**Ionisation energy as a selection criterion for films with (11-20) faces**

Candidates are drawn from 10 films with (11-20) faces, and for each in turn the ionisation energy is calculated with PBE+D3 in SIESTA 5.4.2. The aim is a value of 2.988 eV, within 0.030 eV. The crystal structures had previously been relaxed with PBE. For each candidate, the band gap has already been calculated. The values are as follows.

| candidate | crystal structure | film | band gap (eV) |
|---|---|---|---|
| Al4BiSbAs2(11-20) | R3m | 4.3 Å | 1.69 |
| GaInAsP(11-20) | P3m1 | 4.1 Å | 1.93 |
| AlInP2(11-20) | R3m | 6.1 Å | 0.62 |
| ZnHgTeS(11-20) | R3m | 8.6 Å | 1.37 |
| MgZnO2(11-20) | P3m1 | 4.9 Å | 2.27 |
| Na6BiSb(11-20) | P-6m2 | 10.9 Å | 0.37 |
| Al5As4P(11-20) | R3m | 4.0 Å | 2.06 |
| AlGa3Sb2As2(11-20) | P3m1 | 8.4 Å | 1.13 |
| Al2AsP(11-20) | R3m | 7.9 Å | 1.29 |
| InBSbP(11-20) | P3m1 | 5.9 Å | 0.31 |

Within films with (11-20) faces, earlier work shows that a higher ionisation energy is mostly found together with a larger band gap, and candidates are chosen accordingly.

1. The search begins with Al2AsP(11-20), which gives 5.434 eV.
2. The value lies above the target, so Na6BiSb(11-20), whose band gap of 0.37 eV is smaller, is calculated next, giving 2.994 eV.

That result is within the tolerance, and this crystal is therefore the one sought.